# Which of the crystals that contain sodium has the required formation energy?

Here we search 12 crystals that contain sodium for a formation energy of −0.729 eV/atom, allowing 0.080 eV/atom either way. Every calculation is a PBEsol run in VASP, made for one candidate before moving on. The table below gives the volume per atom of each candidate, taken from earlier calculations.

```
candidate   structure  volume per atom (Å³)
NaLaGe2O6       I-42m                 10.66
Na2TaOsO6         R-3                 11.61
NaPH4O5        P2_1/m                  9.55
NaSbN2           R-3m                 12.57
NaNiS2           C2/c                 17.92
Na2MnF4        I4/mmm                 14.27
Na2SnBi5       I4/mmm                 28.65
CsNaS          P4/nmm                 29.30
KNaNb2S6         Pmm2                 22.57
NaLi2Co3O6       C2/m                  8.43
NaBCl4           Cmcm                 24.15
BaNa2BrN       P4/mmm                 24.67
```

Earlier results for crystals that contain sodium show that those with a larger volume per atom mostly have a higher formation energy. We use this to guide the choice.

1. For the first candidate, Na2MnF4, we obtain a formation energy of −2.459 eV/atom.
2. Since the value is too low, we choose Na2SnBi5, with a larger volume per atom of 28.65 Å³, and obtain −0.137 eV/atom.
3. The straight line through the last pair of results reaches the target at a volume per atom of about 24.98 Å³. We therefore take BaNa2BrN, whose volume per atom is 24.67 Å³, and find −0.700 eV/atom.

This is the crystal that meets the target of −0.729 eV/atom, and we stop after three runs.